The task is to find the pressure that brings the lattice parameter a of TiTaO4 (Cmmm) to 6.597 Å, within 0.004 Å. Each run is a PBEsol calculation in VASP 6.6.1. Only the settings 0, 2.5, 5, 7.5 and 10 GPa are open to us.

The search starts at 5 GPa, which gives 6.576 Å.

So far the value is too low. We know that pressure usually shortens the lattice parameters. The search therefore moves to 2.5 GPa. The result is 6.597 Å.

At 2.5 GPa the result is 6.597 Å, close enough to 6.597 Å. We stop here, after two runs.